The aim of this series of runs is to find the pressure at which the mean nearest-neighbour distance of AlCd3Ni3As (Pmm2) reaches 2.545 Å, within 0.002 Å. Each run is a PBEsol calculation in VASP. Calculations in this data set can be run only at 0, 2.5, 5 and 7.5 GPa, and no intermediate settings are available.

A first calculation at 0 GPa returns 2.578 Å. The result up to here was too high. Given that pressure usually brings the atoms closer together, the appropriate next setting was 5 GPa, and it gave 2.555 Å.

Drawing a straight line through the two most recent results puts the target at about 7.2 GPa. The closest setting that can be used is 7.5 GPa, which gives 2.545 Å. This meets the target of 2.545 Å within the tolerance, and the search stopped after three runs in total.